For MnCo2 (CdI2 type), a density of 9.752 g/cm³ is wanted, with a tolerance of 0.010 g/cm³. The pressure is changed from run to run, and the density is calculated each time with PET-OMAD-S in UPET 0.3.1. The choice of settings is limited, since a run can be set up only at 0, 2.5, 5 and 7.5 GPa.

To begin with, a calculation is made at 0 GPa. It gives 9.591 g/cm³.

The result obtained so far is too low. This can be corrected by using the fact that pressure raises the density. On that basis 5 GPa is chosen, giving 9.756 g/cm³.

The required accuracy has been reached, and the search is finished with two runs.

By interpolation between the runs, a value of exactly 9.752 g/cm³ is expected at about 4.88 GPa.